mBJ calculations in VASP are used to identify, among 13 crystals of space group R3, a crystal whose minimum direct gap equals 5.7 eV within 0.1 eV. One candidate is calculated at a time. All calculations were carried out on structures previously relaxed with PBE. The mean atomic mass of each candidate, known beforehand, is listed below.

| candidate | mean atomic mass (u) |
|---|---|
| MgGeSn2O6 | 43.0 |
| Sc2GaInO6 | 37.0 |
| Sc3GaO6 | 30.1 |
| TiMn2SnO6 | 37.2 |
| MgSi2GeO6 | 24.9 |
| HfTiCd2O6 | 54.7 |
| Y3AlO6 | 39.0 |
| Ca2ZrHfS6 | 54.2 |
| GaIn2BiO6 | 60.4 |
| HfZn2SnO6 | 52.4 |
| AlIn3O6 | 46.7 |
| KLiTa2O6 | 50.4 |
| Ag6MoSiO8 | 56.2 |

The choice of candidates is guided by earlier results for crystals of space group R3, in which those with a higher mean atomic mass mostly show a smaller minimum direct gap.

Calculation of the first candidate, AlIn3O6, gives 3.5 eV. The value falls short of the target, so a candidate with a lower mean atomic mass is chosen. For Sc3GaO6 (30.1 u), 5.6 eV is obtained. The target of 5.7 eV is thus met by this crystal, and no further candidates were examined.